TaGa3 (I4/mmm): setting the maximum zone-centre phonon frequency without LO shift by biaxial strain in the (001) plane

The question is which biaxial strain in the (001) plane brings the maximum zone-centre phonon frequency without LO shift of TaGa3 (I4/mmm) to 218 cm⁻¹, within 5 cm⁻¹. Calculations with PBE in CP2K 2026.2 answer it. The set of possible settings is limited to -1, 0, +1 and +2 %.

The first run, at 0 %, gives 229 cm⁻¹. That is too high. The direction is not yet clear, so a second run follows at −1 %. It gives 234 cm⁻¹.

A straight line through the last two results points to roughly +2.2 %. The next run uses +2 %, the nearest setting. It yields 189 cm⁻¹. The runs at 0 % and +2 % bracket the target. So +1 %, in between, comes next. It gives 202 cm⁻¹. No available setting hits 218 cm⁻¹ within the tolerance. The target lies between the results for 0 % and +1 %. The closest is 0 %, with 229 cm⁻¹. Interpolating linearly between 0 % and +1 % gives about +0.4 %.